This entry determines the pressure at which Ir (fcc) attains a density of 21.9 g/cm³, within a tolerance of 0.1 g/cm³. The calculations use optB88-vdW and were run in CP2K. Only the settings 0, 2.5, 5 and 7.5 GPa are accessible to calculation.

The search begins at 5 GPa, where the value obtained is 22.3 g/cm³. At this stage the result is too high. It is known that pressure raises the density, and the search therefore moves to 0 GPa, where the value is 21.9 g/cm³. The target is reached at 0 GPa, with 21.9 g/cm³. A total of two runs was needed.